We want to find the biaxial strain in the (001) plane at which ScAlO3 (C2/m) has a density of 3.803 g/cm³, to within 0.006 g/cm³, using PBE calculations in VASP. Calculations are available only at the following settings: -2.25, -1.5, -0.75 and 0 %.

A first calculation at 0 % yields 3.733 g/cm³. With the result too low, we can rely on a simple physical fact: stretching a crystal usually lowers its density. The setting that this suggests next is -1.5 %, and it gives 3.807 g/cm³. The result lies within the tolerance of the target value, so no further runs are needed.